Here the goal is a density of states near the Fermi level of 0.68 states/eV per atom for CoNiMo2Si2 (R-3m), within 0.01 states/eV per atom, and the setting to vary is biaxial strain in the (0001) plane. All runs use optB88-vdW in SIESTA 5.4.2. For the structures themselves, a prior relaxation with PBEsol was used. Runs were only possible at -1, 0, +1 and +2 %, so the answer is limited to those points.

A first run at 0 % yields 0.65 states/eV per atom. That is too low, and one run doesn't show which way to go, so the second run is at +2 %. It gives 0.58 states/eV per atom. From a linear estimate through the last two runs, the target should be near -0.9 %. The closest available setting, -1 %, gives 0.68 states/eV per atom. That is within tolerance of the target, so the search stops here.

All runs in one place, in the order they were done:

```
strain (%)	DOS within 0.2 eV of the Fermi level (states/eV per atom)
0	0.65
2	0.58
-1	0.68
```